## The share of In replaced by Ga required for a target mean nearest-neighbour distance in AlIn2As2P (Imm2)

We sought the share of In replaced by Ga at which the mean nearest-neighbour distance of AlIn2As2P (Imm2) reaches 2.4731 Å within 0.0040 Å, using PBEsol calculations in the unnamed plane-wave code. Calculations are available only at the following settings: 0, 25, 50, 75 and 100 %.

We began at 50 %, which yields 2.4293 Å. The value falls short of the target. To establish the direction of change, a second calculation was performed at 100 %, yielding 2.3927 Å.

The previous change moved the value away from the target. A run on the opposite side, at 25 %, yields 2.4494 Å. The value approached the target but did not reach it. A run further along, at 0 %, gives 2.4738 Å. With the target of 2.4731 Å reproduced within the tolerance, the search is complete.